**Finding the strain along [1-100] under uniaxial stress that gives HgCdTe2 (R3m) a chosen mean nearest-neighbour distance**

Goal of this search: a mean nearest-neighbour distance of 2.7963 Å for HgCdTe2 (R3m), with a tolerance of 0.0006 Å. The setting varied is strain along [1-100] under uniaxial stress. Calculations use Stillinger-Weber in LAMMPS. Only a limited set of settings is available. It consists of -1.5, -1, -0.5 and 0 %.

We start at 0 %. The result is 2.7994 Å. Our value is too high. Because stretching a crystal usually moves its atoms apart, the search moves toward -1 %. That run gives 2.7923 Å. The linear estimate from the last two runs is -0.44 %. Nearest to that is -0.5 %, which gives 2.7967 Å. The result matches 2.7963 Å within the tolerance. We stop here.